The aim is to find the biaxial strain in the (001) plane that brings the mean nearest-neighbour distance of LiC (Immm) to 1.753 Å, with a tolerance of 0.001 Å. Runs were done with WC in SIESTA. The available settings are limited to -0.8, 0, +0.8 and +1.6 %.

The first run, at 0 %, gives 1.738 Å. The value so far is too low. Since stretching a crystal usually moves its atoms apart, the next run uses +0.8 %, which gives 1.745 Å. A linear estimate from the last two runs puts the target at about +1.71 %. The closest setting available, +1.6 %, was used and gives 1.753 Å. With this, the tolerance is satisfied and the search was stopped.

A summary of all runs, in the order of execution, is given here.

```json
[
  {"strain (%)": 0, "mean nearest-neighbour distance (Å)": 1.738},
  {"strain (%)": 0.8, "mean nearest-neighbour distance (Å)": 1.745},
  {"strain (%)": 1.6, "mean nearest-neighbour distance (Å)": 1.753}
]
```